### How to pick, from crystals that contain nitrogen, a crystal with a given elastic constant C11

Here we search among 11 crystals that contain nitrogen for a crystal with an elastic constant C11 of 414.0 GPa, give or take 9.0 GPa. Each candidate is calculated separately with PBEsol in VASP 6.6.1.

Before we start, it helps to look at what earlier calculations tell us. The following table gives the volume per atom for each candidate.

| candidate | structure | volume per atom (Å³) |
|---|---|---|
| Ge2SnN4 | R3m | 11.1 |
| Sc3TlN | Pm-3m | 17.3 |
| LuMgNO | P4/mmm | 11.8 |
| Sc3AlN4 | Pm-3m | 10.6 |
| Fe4N | Pm-3m | 10.1 |
| GaIn2N3 | I-4m2 | 14.0 |
| ZrSiCN | P4/mmm | 11.0 |
| ScIn2N3 | P3m1 | 15.1 |
| Sc5InN6 | P4/mmm | 11.4 |
| Sc2Al3InN6 | P-3m1 | 10.0 |
| BaHfN2 | P4/nmm | 17.5 |

To choose among the candidates, we rely on earlier results for crystals that contain nitrogen. In those, a larger volume per atom has mostly been accompanied by a lower elastic constant C11. For Ge2SnN4, the first candidate, the result is 399.9 GPa. To bring the value up toward the target, we pick a crystal with a smaller volume per atom, namely Sc3AlN4 with 10.6 Å³. It yields 420.0 GPa. So this is the crystal we were looking for, with a result close enough to 414.0 GPa. The search took two runs.